At what biaxial strain in the (001) plane does the volume per atom of Zr2HfMoC2N2 (Cm) reach 12.270 Å³, to within 0.020 Å³? This question is addressed here by calculations with PBEsol in SIESTA. The set of settings at which calculations were possible is limited to 0, +0.75, +1.5 and +2.25 %.

The search begins at +2.25 %, where the value obtained is 12.437 Å³. At this stage the result is too high. It is known that stretching a crystal usually gives it more volume, and the search therefore moves to +1.5 %. This setting gives 12.330 Å³. The last two results, joined by a straight line, indicate a setting of about +1.08 %. The next run uses the closest available value, +0.75 %, and gives 12.226 Å³. No available setting meets the target. The target of 12.270 Å³ lies between the results for the neighbouring settings +0.75 % and +1.5 %, yet neither result falls within the tolerance. The closer of the two is +0.75 %, with 12.226 Å³. Linear interpolation between them reaches the target at approximately +1.07 %.

The following table gathers the runs described in this section, listed in the order in which they were performed.

\begin{tabular}{lr}
\hline
strain (\%) & volume per atom (Å³) \\
\hline
2.25 & 12.437 \\
1.5 & 12.330 \\
0.75 & 12.226 \\
\hline
\end{tabular}